**A screen of crystals of three elements by longitudinal speed of sound**

The runs below search 11 crystals of three elements for one whose longitudinal speed of sound is 5.436 km/s, allowing 0.100 km/s either way. Each run covers one candidate and uses PET-OMat-S in UPET 0.3.1.

The table below lists the mean atomic mass of each candidate, which was known before the search began.

```
candidate  structure  mean atomic mass (u)
FeNiGe2       P6/mmm                  64.9
MnFeNi          I4mm                  56.5
CuAuSn2        P-31m                 124.5
Ga2SbP         P-4m2                  73.0
Cr2AsP        Pmn2_1                  52.5
Pt3IrSi4          Cm                 111.2
Al6Co2Ni       P-31m                  37.6
TaNb7N8        P-6m2                  59.0
HfTi2N3         C2/c                  52.7
Pt3Ru3W2       P-6m2                 157.0
NbV2Ga          Ama2                  66.1
```

Within crystals of three elements, previous results show an opposite trend between the two properties: as the mean atomic mass increases, the longitudinal speed of sound mostly decreases. The next candidate is chosen with this in mind.

The first candidate is Cr2AsP, and its longitudinal speed of sound comes out as 6.010 km/s. Too high, so the next choice is Ga2SbP, whose mean atomic mass is higher (73.0 u). The result is 4.658 km/s. By a linear estimate from the last two results, the target corresponds to a mean atomic mass near 61.2 u. The closest remaining candidate is TaNb7N8 (59.0 u), which yields 7.918 km/s. Drawing a straight line through the last two points gives a mean atomic mass of roughly 69.7 u for the target, and the nearest remaining candidate, NbV2Ga (66.1 u), yields 5.182 km/s. That is below the target. The next candidate therefore has a lower mean atomic mass: FeNiGe2, at 64.9 u, which gives 5.399 km/s. It matches the target of 5.436 km/s, so the search ends here.